A search among crystals of space group P-31m for a given formation energy

The question is which of 9 crystals of space group P-31m has a formation energy of −1.0127 eV/atom, within 0.0600 eV/atom. The formation energy is calculated with PBE in the unnamed code, one candidate at a time. The table below lists the mean nearest-neighbour distance of every candidate, taken from earlier calculations.

```
candidate,mean nearest-neighbour distance (Å)
CaSb2O6,2.0664
Hg2SnF6,2.3656
Ta2C,2.1856
Cu2SnF6,2.1155
ZrW5N6,2.1959
BaSb2O6,2.1047
HfW5N6,2.1987
Ta2N,2.1564
TiW5N6,2.1753
```

Among crystals of space group P-31m, a larger mean nearest-neighbour distance has mostly come with a higher formation energy in earlier results, which guides the selection.

Starting with CaSb2O6, the result is −1.8463 eV/atom. This result is too low, so a crystal with a larger mean nearest-neighbour distance is taken next: TiW5N6, with a mean nearest-neighbour distance of 2.1753 Å. It gives −0.4288 eV/atom. A straight line through the two latest results suggests a mean nearest-neighbour distance near 2.1304 Å. The remaining crystal closest to it is Cu2SnF6 (2.1155 Å), with a result of −1.7548 eV/atom. Drawn through the last two results, a straight line meets the target at a mean nearest-neighbour distance of about 2.1490 Å. Nearest among those left is Ta2N, at 2.1564 Å. It yields −0.9062 eV/atom. After four runs, the search closes without a match. The guiding rule and the data gathered point to a mean nearest-neighbour distance between 2.1155 Å and 2.1564 Å, but none of the remaining candidates lies there. The nearest value obtained was that of Ta2N, at −0.9062 eV/atom.